The question here is the biaxial strain in the (110) plane at which Cu2HgGeS4 (I-42m) attains a density of 5.57 g/cm³, within 0.01 g/cm³, and it is answered by calculations with r2SCAN+SOC in the unnamed code. Runs could be performed at -1, -0.5, 0, +0.5 and +1 % and at no other settings.

The first run, at 0 %, gives 5.53 g/cm³. The value so far was too low. Since stretching a crystal usually lowers its density, the next run moved to -0.5 %, which gave 5.57 g/cm³. The result falls within the tolerance, which concluded the search.